Task: find the biaxial strain in the (010) plane at which the density of Y6TaNbO14 (C2/m) reaches 5.76 g/cm³, within 0.01 g/cm³. Each run calculates the density with PBE in VASP 6.6.1. Runs are possible only at -1.5, -0.75, 0, +0.75 and +1.5 %.

Starting at 0 %, the result is 5.81 g/cm³. The value is too high, and stretching a crystal usually lowers its density. The next setting is therefore +1.5 %, with a result of 5.71 g/cm³.

Drawing a straight line through the last two runs puts the target at about +0.75 %. The run at +0.75 %, nearest to it, gives 5.76 g/cm³. This is within the tolerance, so the search ends.